**FeNiPd (Imm2): setting the density of states near the Fermi level by changing the thickness of a film with (010) faces**

This search looks for the thickness of a film with (010) faces at which the density of states near the Fermi level of FeNiPd (Imm2) comes to 1.250 states/eV per atom, within 0.020 states/eV per atom. Each run uses LDA in Quantum ESPRESSO. The crystal structures were relaxed beforehand with another method, PBEsol. Only the values 3.5, 5.3, 7 and 8.8 Å can be sampled in the calculations.

At 7 Å, the first run gives 1.176 states/eV per atom. Too low so far. To find the direction, a second run is made at 8.8 Å, giving 1.088 states/eV per atom. The step was in the wrong direction. Going the other way, to 5.3 Å, gives 1.243 states/eV per atom. The result is within the tolerance, so the search stops. In total we made three runs.